# The biaxial strain in its plane at which WTe2 (single layer) reaches a given minimum direct gap

The question here is what biaxial strain in its plane brings the minimum direct gap of WTe2 (single layer) to 1.15 eV, within 0.02 eV. Runs with PBE in VASP 6.6.1 are used to find it. The data set contains runs for -1.5, -0.75, 0, +0.75 and +1.5 %, and for no other settings.

The search starts at 0 %, where the result is 1.06 eV. The value is below the target, and a single run does not show the direction to take. A second run at +1.5 % gives 0.92 eV.

Drawing a straight line through the last two results puts the target near -0.96 %. The closest setting that can be used is -0.75 %, and it gives 1.14 eV. This meets the target of 1.15 eV within the tolerance. The search took three runs in total.